This search targets a change in volume per atom of −6.98 %, within 0.20 %, for Al4AuPd (R-3m). The variable is the pressure, and MACE-MPA-0 calculations in MACE supply each value. Runs are available at 2.5, 5, 7.5 and 10 GPa and at no other settings.

The search starts at 7.5 GPa, where the result is −5.62 %. The value lies above the target. One run alone does not reveal the direction, so we try 2.5 GPa next and obtain −2.12 %.

A straight line through the last two runs reaches the target at about 9.4 GPa. The nearest available setting is 10 GPa, and it gives −7.09 %. The value now falls within the tolerance, which ends the search after three runs.